For As (R-3m) I wanted the biaxial strain in the (0001) plane at which the maximum zone-centre phonon frequency without LO shift reaches 277.28 cm⁻¹, within 2.00 cm⁻¹. I searched for it with r2SCAN+D3(BJ) calculations in GPAW 26.7.0. The available settings are -2.4, -1.2, 0, +1.2 and +2.4 %. No runs are possible between or beyond these values.

I began with a run at +2.4 % and got 243.23 cm⁻¹. My first run used a setting at one end of the available range, and its value was already too low. That left only the settings on one side, so I ran +1.2 % next, which gave 252.03 cm⁻¹. Following a straight line through the last two runs leads to about −2.2 %. The nearest available setting, −2.4 %, gave 277.62 cm⁻¹. Since this lies within the tolerance, no further runs were needed. The search took three runs in total.